The task is to find the pressure at which the density of SiGePb2C4 (P3m1) reaches 8.423 g/cm³, within 0.040 g/cm³. This is determined by calculations with PBE in GPAW. Runs are limited to 0, 5, 10 and 15 GPa.

A first calculation at 0 GPa yields 7.868 g/cm³. Pressure raises the density, and the value so far is too low. The next run accordingly uses 5 GPa and yields 8.157 g/cm³. A linear estimate from the last two points puts the target near 9.6 GPa. The run at 10 GPa, the closest available setting, gives 8.414 g/cm³. Result: 10 GPa, with 8.414 g/cm³. The target of 8.423 g/cm³ is met after three runs.